Calculations with PET-OMAD-S in UPET 0.3.1 are made one candidate at a time to find which of 10 crystals that contain zirconium has a shear modulus of 37.83 GPa, within 4.00 GPa.

Previously calculated values of formation energy are as follows.

| candidate | structure | formation energy (eV/atom) |
|---|---|---|
| Zr8C7N | Fm-3m | -1.10 |
| ZrVPd2Si4 | Pmmm | -0.58 |
| ZrHfGa | Ima2 | -0.47 |
| Zr2TiN3 | Immm | -1.92 |
| ZrAlCu2 | Heusler | -0.37 |
| Zr3Hf2N5 | R-3m | -1.97 |
| ZrV2N3 | P-3m1 | -1.38 |
| Zr3Hf3Al6C10 | P-3m1 | -0.61 |
| ZrMoSiGe | P4/mmm | -0.37 |
| ZrHf2TiN4 | Cm | -1.94 |

As a guide, earlier data on crystals that contain zirconium show that the shear modulus is mostly lower for those whose formation energy is higher. The search starts with Zr8C7N, which gives 147.26 GPa. The value lies above the target, so ZrAlCu2, whose formation energy is higher at -0.37 eV/atom, is calculated next. It gives 38.73 GPa. This lies inside the tolerance, which identifies this crystal as the one sought.